### Determination of the biaxial strain in the (001) plane yielding a specified density for Zr2Nb3CN4 (Immm)

For Zr2Nb3CN4 (Immm), the biaxial strain in the (001) plane that brings the density to 7.738 g/cm³ within 0.009 g/cm³ was sought through calculations with MACE-MPA-0 in MACE 0.3.16. The settings available for the runs are limited to -3, -2, -1 and 0 %.

The calculation at 0 %, the first of the series, gave 7.556 g/cm³. The result up to this point was too low. This, together with the fact that stretching a crystal usually lowers its density, led to -1 % being calculated next, and 7.614 g/cm³ was obtained. By a linear estimate, the target is reached at about -3.1 %. The run at the nearest setting, -3 %, yielded 7.735 g/cm³. With this, the target was reached to within the tolerance after three runs in total.

The runs described above are listed in the following table in the order in which they were performed.

```
strain (%)  density (g/cm³)
0                     7.556
-1                    7.614
-3                    7.735
```